The search covers 13 crystals of four elements, with a target elastic constant C33 of 268.98 GPa and a tolerance of 10.00 GPa. The elastic constant C33 of one candidate at a time is calculated with PET-OMat-S in UPET 0.3.1. Earlier calculations give the following values of mean nearest-neighbour distance for the candidates.

```
candidate	mean nearest-neighbour distance (Å)
Ti2CrWC4 (R-3m)	2.13
Al3Ga2SbAs4 (I-4m2)	2.51
Ti3Co3SiGe2 (P-6)	2.42
Li2HfMoO6 (R3)	1.96
Zr6AlSiC4 (P-6m2)	2.40
Y2ZnSnS6 (P-6m2)	2.50
InAg2BiSb2 (R3m)	2.97
ZrHfTi2N4 (P4/mmm)	2.20
Cd3HgTe3S (P3m1)	2.76
SrGaCO2 (P4/mmm)	2.18
AlIn2AsP2 (P3m1)	2.52
Y2CdPdSn4 (P4/mmm)	3.16
HfCo6SiGe5 (P6mm)	2.44
```

The choice of candidates follows a trend seen in earlier results for crystals of four elements, where a larger mean nearest-neighbour distance mostly goes with a lower elastic constant C33.

1. First, Ti2CrWC4 is calculated. Its elastic constant C33 is 428.81 GPa.
2. Since the value exceeds the target, a crystal with a larger mean nearest-neighbour distance is chosen next. This is Y2ZnSnS6, at 2.50 Å, which gives 83.44 GPa.
3. A straight line through the last two results puts the target at a mean nearest-neighbour distance of about 2.30 Å. Of the remaining candidates, ZrHfTi2N4 comes nearest (2.20 Å) and gives 518.86 GPa.
4. The linear estimate from the last two results is a mean nearest-neighbour distance of about 2.37 Å. Zr6AlSiC4, with 2.40 Å, is the nearest remaining candidate. Its result is 274.24 GPa.

The result agrees with the target of 268.98 GPa within the tolerance. The search ends with this crystal.